Goal: the strain along [001] under uniaxial stress at which the minimum direct gap of GeSnO4 (Cmmm) reaches 2.36 eV, within 0.01 eV. Calculations use GLLB-SC in GPAW 26.7.0. Before these calculations, the geometries were relaxed with PBE. Calculations can be done for 0, +1, +2 and +3 % and for no other settings.

Starting point: 0 %. Result: 2.45 eV. Run one was at an extreme setting. The value was above the target. Only one direction is left to search. +1 % was tried next. Result: 2.36 eV. The value is within the tolerance. The target was 2.36 eV. Runs made: two runs.